# In-plane stress of ZnAg2GeS4 (I-4) as a function of biaxial strain in the (001) plane

Target: an in-plane stress of 0.57 GPa ± 0.10 GPa for ZnAg2GeS4 (I-4). Setting varied: biaxial strain in the (001) plane. Method: LDA in VASP. Runs are available only at -1.5, -0.75, +0.75 and +1.5 %.

The search starts at −1.5 %, where the value is −1.10 GPa.

The result so far is too low. Since more stretching needs more tensile stress, the next run uses +0.75 %, which gives 0.52 GPa. The value falls inside the tolerance, and the search ends here.